Using UPET with PET-OMat-S, several runs were made to find the pressure at which Sb (Pm-3m) has a change in volume per atom of -4.732 %, allowing a difference of 0.400 %. It should be kept in mind that runs are possible only at 2, 4, 6 and 8 GPa.

Starting at 6 GPa, the calculated value is -7.189 %. This is lower than the target. To see which direction helps, a second run is made at 4 GPa, with a result of -4.555 %. The result is within the tolerance, so the search is complete after two runs. Interpolation between the runs gives about 4.13 GPa as the setting for exactly -4.732 %.